We looked for the biaxial strain in the (0001) plane that brings the volume per atom of ZrHfC2 (R-3m) to 12.11 Å³ (tolerance 0.04 Å³), calculating with PBEsol in the unnamed plane-wave code. The settings open to us are limited to -2, -1, 0, +1 and +2 %.

We started at 0 %, which gives 12.47 Å³. The current value is too high. As stretching a crystal usually gives it more volume, -1 % is the sensible next step, and it gives 12.29 Å³.

The last two points, joined by a straight line, meet the target at about -2.0 %. We used -2 %, the nearest setting, which gives 12.11 Å³. That is within the tolerance of the target, so the search stops here.